For Si (diamond), we search for the biaxial strain in the (111) plane that brings the density to 2.33 g/cm³, allowing a deviation of 0.01 g/cm³. All runs use PBE in CP2K. Only the following settings are available for runs: -2.4, -1.2, 0, +1.2 and +2.4 %.

The run at +2.4 % comes first and gives 2.20 g/cm³. Here stretching a crystal usually lowers its density. With the value so far too low, that places the next run at +1.2 %, and the result there is 2.24 g/cm³. A straight line through the last two runs reaches the target at about -1.5 %. The nearest available setting is -1.2 %, which gives 2.33 g/cm³. We have reached the target of 2.33 g/cm³ within the tolerance, which ends the search.